In this section, the biaxial strain in the (001) plane was sought at which the strain normal to the plane of MgO (rock salt) reached -0.474 % to within 0.100 %. The runs were made with PBE in CP2K. Calculations could be performed at -1.6, -0.8, +0.8 and +1.6 %, and at these settings alone.

The value obtained in the first run, at -1.6 %, was 1.118 %. So far the result had been too high. It is known that a crystal that is stretched in a plane usually gets thinner across it. The search therefore moved to -0.8 %, and this gave 0.546 %. A straight line through the last two runs reached the target at about +0.63 %. The nearest available setting was +0.8 %, which gave -0.520 %. This lay within the tolerance of the target, and the search ended there after three runs.